**Screening of crystals that contain gallium for a target bulk modulus**

Among 10 crystals that contain gallium, the aim was to find one with a bulk modulus of 215 GPa within 7 GPa. The bulk modulus was calculated for one candidate at a time with PET-OMat-S in UPET.

The volume per atom of each candidate, known from earlier calculations, is listed below.

| candidate | structure | volume per atom (Å³) |
|---|---|---|
| EuGa2Se2S2 | Pm | 25.4 |
| Al2Ga3InN6 | C2/m | 9.9 |
| NaGaS2 | I4/mcm | 20.8 |
| AlGa2Cd3As3Se3 | Cm | 26.5 |
| Ti2GaSeS2 | C2 | 17.1 |
| Al3GaB2N6 | P3m1 | 9.3 |
| Ga8As3P5 | Pm | 21.9 |
| Ga4SbAsP2 | Amm2 | 23.8 |
| AlGaIn2Sb4 | P3m1 | 33.3 |
| Al2Ga2Bi3As | Fmm2 | 30.9 |

Earlier results for crystals that contain gallium had shown a tendency for those with a larger volume per atom to have a lower bulk modulus, and the search made use of this.

The search began with NaGaS2, which gave 31 GPa. The value was below the target. A crystal with a smaller volume per atom, Al3GaB2N6 at 9.3 Å³, was calculated next and yielded 217 GPa. With this result, the crystal that was looked for had been found.